**Searching crystals that contain aluminium for a wanted minimum direct gap**

Using GPAW 26.7.0 with PBEsol+D3(BJ), candidates from 10 crystals that contain aluminium are calculated one by one until the minimum direct gap matches 1.75 eV within 0.10 eV.

Earlier calculations give the mean nearest-neighbour distance of each candidate, listed in the table below.

```json
[
  {"candidate": "AlN (wurtzite)", "mean nearest-neighbour distance (Å)": 1.8852},
  {"candidate": "Al2GaAs3 (I-4m2)", "mean nearest-neighbour distance (Å)": 2.4383},
  {"candidate": "KAlSi (half-Heusler)", "mean nearest-neighbour distance (Å)": 2.8390},
  {"candidate": "Al2GaP3 (I-4m2)", "mean nearest-neighbour distance (Å)": 2.3514},
  {"candidate": "AlAgO2 (P6_3/mmc)", "mean nearest-neighbour distance (Å)": 1.9545},
  {"candidate": "AlCuO2 (P6_3/mmc)", "mean nearest-neighbour distance (Å)": 1.8682},
  {"candidate": "InAlN2 (I-42d)", "mean nearest-neighbour distance (Å)": 1.9554},
  {"candidate": "LaAlO3 (cubic perovskite)", "mean nearest-neighbour distance (Å)": 2.0334},
  {"candidate": "AlGaSbAs (P3m1)", "mean nearest-neighbour distance (Å)": 2.4918},
  {"candidate": "GaAlN2 (R3m)", "mean nearest-neighbour distance (Å)": 1.9036}
]
```

Earlier results for crystals that contain aluminium show that those with a larger mean nearest-neighbour distance mostly have a smaller minimum direct gap, and this guides the choice. The search begins with AlAgO2, whose minimum direct gap is 2.69 eV. The result is too high, so the search moves to a larger mean nearest-neighbour distance. For Al2GaP3, with 2.3514 Å, the value is 1.73 eV. Since the result lies within the tolerance, the search is over and this crystal is the one sought.